At which share of Se replaced by S does the longitudinal speed of sound of ZnSe (zinc blende) reach 5.0 km/s, within 0.1 km/s? This is answered with PET-OMAD-S calculations in UPET 0.3.1. Runs are available only at 0, 25, 50, 75 and 100 %.

At 25 % the result is 4.5 km/s.
Too low. With one run the direction is unknown, so a second run is made at 0 %: 4.3 km/s.
The last change took the value away from the target. At 50 %, on the other side, the result is 4.8 km/s.
A straight line through the last two runs reaches the target at about 70 %. The nearest available setting, 75 %, gives 5.0 km/s.
The result lies within tolerance. Total: four runs.

All runs described above are listed below in the order performed.

<table>
<tr><th>share replaced (%)</th><th>longitudinal speed of sound (km/s)</th></tr>
<tr><td>25</td><td>4.5</td></tr>
<tr><td>0</td><td>4.3</td></tr>
<tr><td>50</td><td>4.8</td></tr>
<tr><td>75</td><td>5.0</td></tr>
</table>